## Search for a wanted lattice parameter a among crystals of space group R3 that contain oxygen

Which of 13 crystals of space group R3 that contain oxygen has a lattice parameter a of 5.57 Å, within 0.02 Å? To answer this, the lattice parameter a is calculated with PET-MAD-S 1.6 in UPET 0.3.1 for one candidate after another. The known mean atomic mass of all candidates is listed below.

\begin{tabular}{lr}
\hline
candidate & mean atomic mass (u) \\
\hline
LuGaO3 & 59 \\
ScGa2InO6 & 40 \\
MgCdGeSnO6 & 42 \\
Na2TaVO6 & 37 \\
V2CuHO6 & 26 \\
Cd2WGeO6 & 58 \\
MgCdW2O6 & 60 \\
TaNbAg2O6 & 59 \\
Li2TaVO6 & 34 \\
Mg2TiSnO6 & 31 \\
Ti2FeRuO6 & 35 \\
NaLiVBiO6 & 39 \\
MgCdPb2O6 & 65 \\
\hline
\end{tabular}

For crystals of space group R3 that contain oxygen, earlier results indicate that the lattice parameter a is mostly larger where the mean atomic mass is higher. The choice of candidates follows this trend. Starting with Na2TaVO6, the calculated lattice parameter a is 5.37 Å. That is too low. A candidate with a higher mean atomic mass is needed, so MgCdGeSnO6 (42 u) comes next and gives 5.24 Å. The result for MgCdGeSnO6 moved away from the target, against the rule of thumb, so the mean atomic mass does not settle the matter on its own. The search continues. Since the value is too low, the next choice is TaNbAg2O6, with a higher mean atomic mass of 59 u. The result is 5.50 Å. From the last two results, a straight line reaches the target at a mean atomic mass of roughly 64 u. The remaining candidate closest to this is MgCdPb2O6, at 65 u, and it gives 5.57 Å. This is the crystal the search was looking for.